Among 11 crystals of four elements, we look for a shear modulus of 24.6 GPa, within 3.0 GPa. Calculations with PET-OMat-S in UPET test the candidates one after another.

Earlier calculations give the mean nearest-neighbour distance of each candidate. The table lists them.

| candidate | mean nearest-neighbour distance (Å) |
|---|---|
| ScAlIn2As4 (P3m1) | 2.60 |
| Si20Ge2SnPb (P1) | 2.39 |
| MgCd2Se2S (Cmc2_1) | 2.55 |
| MnNi4Pd2Pt (P4mm) | 2.56 |
| ZrTi2NbN4 (P4/mmm) | 2.17 |
| Al4NiCu2Rh (Pmm2) | 2.54 |
| Cs2CdPbBr6 (P4/mmm) | 3.09 |
| CoNi2PtGe4 (Pm) | 2.38 |
| Sc3CoB2C2 (Imm2) | 1.92 |
| MnCoPdPt (Pmm2) | 2.67 |
| Al3NiCuRu (P3m1) | 2.53 |

A rule from earlier results applies to crystals of four elements. Those with a larger mean nearest-neighbour distance mostly have a lower shear modulus. So the mean nearest-neighbour distance guides the choice. The first candidate is ZrTi2NbN4. Its shear modulus comes out at 140.2 GPa. The value is above the target. Next is MnCoPdPt, with a larger mean nearest-neighbour distance of 2.67 Å. It gives 72.5 GPa. By a straight line through the last two points, the target needs a mean nearest-neighbour distance near 3.02 Å. Cs2CdPbBr6 is closest, at 3.09 Å, and gives 8.4 GPa. Summary of the search: three runs in total, and no crystal found. Judging by the results and the guiding rule, the wanted mean nearest-neighbour distance lies between 2.67 Å and 3.09 Å. No untried candidate has a value in this interval. Nearest was Cs2CdPbBr6, with 8.4 GPa.